**Locating a target volume per atom for WSi2 (I4/mmm) by scanning the pressure**

This work finds, by PET-MAD-S 1.6 calculations with UPET, the pressure for which the volume per atom of WSi2 (I4/mmm) equals 12.52 Å³ to within 0.05 Å³. We considered exclusively the values 0, 5, 10, 15 and 20 GPa.

Starting from 0 GPa, the result is 13.33 Å³. The value so far is too high. Since pressure lowers the volume per atom, the next run uses 5 GPa and gives 13.02 Å³. A straight line through the last two runs reaches the target near 13.1 GPa. The nearest available setting, 15 GPa, gives 12.52 Å³. Since this matches the target of 12.52 Å³ within the tolerance, no further runs are needed.